Finding the strain along [010] under uniaxial stress that gives BaTiO3 (Amm2) the wanted mean nearest-neighbour distance

This memo records a search for the strain along [010] under uniaxial stress at which BaTiO3 (Amm2) reaches a mean nearest-neighbour distance of 2.064 Å, give or take 0.001 Å. All runs use PBE in GPAW 26.7.0. I can run the calculation at -1.5, 0, +1.5 and +3 % and at no other setting.

At 0 % the result is 2.071 Å.

This is above the target, but one run alone does not show the trend. The second run, at +1.5 %, gives 2.064 Å.

That meets the target within tolerance. I ended the search after two runs.